### Finding the thickness of a film with (10-10) faces at which PdTe2 (CdI2 type) reaches a chosen surface energy

In this exercise we ask at which thickness of a film with (10-10) faces the surface energy of PdTe2 (CdI2 type) reaches 0.273 J/m², within 0.006 J/m². We answer the question with PBE calculations in Quantum ESPRESSO. For this task, the runs have been set up at 7.1, 10.6, 14.2 and 17.7 Å and at no other settings.

A first run at 14.2 Å gives a value of 0.363 J/m².

Because the result is too high and a single run says nothing about the direction, we add a run at 17.7 Å. The result is 0.388 J/m².

Since the last step made things worse, we turn around and go to 7.1 Å, obtaining 0.274 J/m².

That meets the target of 0.273 J/m²: at 7.1 Å the value is 0.274 J/m², and the search ends after three runs.